At which biaxial strain in the plane normal to [001] does the pressure of SiC (wurtzite) reach −8.2 GPa, within 0.4 GPa? We answer this with LDA calculations in the unnamed plane-wave code. We can only run the calculation at the following settings: +0.6, +1.2, +1.8, +2.4 and +3 %.

At +3 %, the starting point, the result is −11.0 GPa. So far the result is too low. We know that stretching a crystal lowers the pressure in it, and this tells us which side to move to. The next setting is +1.8 %, and it gives −7.0 GPa. A linear estimate from the last two runs puts the target near +2.16 %. We run at +2.4 %, the closest available setting, and get −9.0 GPa. No available setting meets the target. The neighbouring settings +1.8 % and +2.4 % bracket −8.2 GPa, yet neither result is within the tolerance. We keep +2.4 % as the closest, with −9.0 GPa, and note that a straight line between the two results crosses −8.2 GPa at about +2.16 %.

Here are the runs from this section once more, in the order in which they were done.

```
strain (%),pressure (GPa)
3,-11.0
1.8,-7.0
2.4,-9.0
```